Sought here is the biaxial strain in the (001) plane at which Sr2SeSO2 (Cc) attains a minimum direct gap of 2.40 eV, within 0.01 eV, as calculated with HSE06@PBE in GPAW. With PBEsol, the crystal structures had been relaxed prior to the calculations reported here. Runs are restricted to 0, +1, +2 and +3 %, and no intermediate settings can be computed.

The first run, at 0 %, gives 2.33 eV. A value that is too low, from a first run at an extreme setting, leaves settings on one side only. Next in line was +1 %, which gave 2.40 eV. The target of 2.40 eV is met within the tolerance, and no further runs are needed.